Finding the strain along [110] under uniaxial stress at which BeSe (zinc blende) reaches a chosen transverse strain

The task in this exercise is to find the strain along [110] under uniaxial stress that brings the transverse strain of BeSe (zinc blende) to -0.466 %, to within 0.040 %, using PET-OMAD-S as implemented in UPET. Calculations are available only at the following settings: -2, -1, +1 and +2 %.

The first run, at -1 %, gives 0.201 %. Physics tells us that a crystal that is stretched in one direction usually shrinks across it. With the current value too high, the search moves to +1 %, which gives -0.223 %. Drawing a straight line through the last two points gives an estimate of about +2.1 %. We run the nearest setting, +2 %, and get -0.441 %. Here the result meets the target within the tolerance, and the search is complete after three runs.